# A search among crystals of space group R3c that contain oxygen for a given Young's modulus

Among 9 crystals of space group R3c that contain oxygen, one with a Young's modulus of 101 GPa, within 5 GPa, is sought. Candidates are calculated one at a time with MACE-MPA-0 in MACE 0.3.16. The table below lists the formation energy of every candidate, taken from earlier calculations.

\begin{tabular}{lr}
\hline
candidate & formation energy (eV/atom) \\
\hline
Ag3PO3 & -0.9192 \\
CuSiO3 & -1.7122 \\
CuSnO3 & -1.2582 \\
TiAlO3 & -2.9830 \\
NaTaO3 & -2.8124 \\
RuBiO3 & -1.1020 \\
ScInO3 & -2.6797 \\
YInO3 & -2.6812 \\
GaInO3 & -1.8336 \\
\hline
\end{tabular}

Earlier results for crystals of space group R3c that contain oxygen show that those with a higher formation energy mostly have a lower Young's modulus. The choice of candidate follows this rule. The first candidate is Ag3PO3, with a Young's modulus of 42 GPa. The result is too low, which points to a lower formation energy. The next candidate is therefore GaInO3, with a formation energy of −1.8336 eV/atom, and it gives 187 GPa. A straight line through the two latest results suggests a formation energy near −1.2913 eV/atom. The remaining crystal closest to it is CuSnO3 (−1.2582 eV/atom), with a result of 105 GPa. The result meets the target of 101 GPa within the tolerance, so this is the crystal sought.